For HfSe2 (CdI2 type) I look for the biaxial strain in the (0001) plane at which the band gap comes to 0.404 eV, within 0.009 eV, using LDA calculations in FLEUR. I should add that the structures themselves were relaxed earlier with r2SCAN+D3(BJ), not with the method used for these values. Runs are possible at -0.75, 0, +0.75 and +1.5 %, and at no other settings.

To start, I take 0 % and get 0.341 eV. The result lies below the target, and a second run is needed to find the direction. At -0.75 % it comes out at 0.233 eV. A linear estimate based on the last two runs points to about +0.44 %. At +0.75 %, the nearest available setting, the result is 0.398 eV. That is within the tolerance, so I stop here.